This search concerns SiC (P3m1) and its density. The target is 3.26 g/cm³, with a tolerance of 0.01 g/cm³. The setting to vary is the biaxial strain in the (10-10) plane, and the runs use PET-OMat-S in UPET. The available settings are limited to -1.5, -0.75, 0, +0.75 and +1.5 %.

A first calculation at 0 % yields 3.18 g/cm³.
At this point the value is too low. The relevant fact is that stretching a crystal usually lowers its density. This points to -0.75 % as the next setting. The run gives 3.22 g/cm³.
Drawing a straight line through the last two results gives about -1.50 % for the target. The nearest setting available is -1.5 %. It yields 3.26 g/cm³.
This value is close enough to 3.26 g/cm³. The search ends after three runs.